Here the question is which of 9 crystals that contain bromine reaches a density of 4.490 g/cm³, within 0.040 g/cm³. We answer it by calculating one candidate after another with r2SCAN in GPAW. The table below lists the mean atomic mass of each candidate, which is already known.

```
candidate           mean atomic mass (u)
SrCaAsBr (P4/mmm)                     71
Cs2TeBr6 (Fm-3m)                      97
K2GeSnBr6 (Pm)                        75
NaSr2SiBr (P4mm)                      61
CsRbBr2O6 (R3m)                       47
Zn6P3IBr2 (P31m)                      64
SrMgBr4 (P4/mmm)                      72
Cs2BrF (Heusler)                      91
TlBr (zinc blende)                   142
```

Among crystals that contain bromine, a higher mean atomic mass mostly goes with a higher density, as earlier results show. The search uses this to pick candidates. First in line is SrMgBr4, with a calculated density of 3.971 g/cm³. That is too low, so the next candidate has a higher mean atomic mass: Cs2BrF, at 91 u. It gives 4.478 g/cm³. This crystal fits the target of 4.490 g/cm³, and the search concludes after two runs in total.